The aim is to find, among 9 crystals that contain selenium, one with a minimum direct gap of 1.3 eV, to within 0.1 eV. Candidates are calculated one after another with G0W0@PBE, using VASP. The crystal structures were relaxed beforehand with r2SCAN+D3(BJ), a different method from the one used for these values.

We already have the mean atomic mass for all candidates, as listed here.

| candidate | structure | mean atomic mass (u) |
|---|---|---|
| Al2TeSe | P6_3mc | 65.1 |
| Ga4TeSeS2 | P3m1 | 68.7 |
| H2SeO3 | P1 | 21.5 |
| InSe | P6_3/mmc | 96.9 |
| Al4TeSeS2 | P3m1 | 47.3 |
| In4TeSeS2 | P3m1 | 91.2 |
| W4Se3S5 | Pm | 94.4 |
| WMoSe3S | P2_1/m | 91.5 |
| Al2SeS | P-3m1 | 41.2 |

For crystals that contain selenium, earlier results suggest that mean atomic mass and minimum direct gap move in opposite directions: a higher mean atomic mass usually means a smaller minimum direct gap. This is how the candidates are chosen.

Candidate 1 is In4TeSeS2. The calculation gives 0.8 eV. Too low, so a lower mean atomic mass is wanted next. Al2TeSe, with 65.1 u, gives 2.3 eV. Too high, so a higher mean atomic mass is wanted next. Ga4TeSeS2, with 68.7 u, gives 1.3 eV. That matches the target 1.3 eV within the tolerance, and the search ends after three runs.